Which biaxial strain in the (10-10) plane brings the minimum direct gap of SiO2 (P6_222) to 7.507 eV, within 0.009 eV? HSE06@PBE calculations in GPAW give the answer. The geometries used here were relaxed with PBE beforehand. The only available settings are -0.8, 0, +0.8 and +1.6 %.

The first run, at 0 %, gives 7.571 eV.

Too high. One run gives no direction, so the second is at +0.8 %, giving 7.510 eV.

This meets the target of 7.507 eV within tolerance, and no further runs are needed.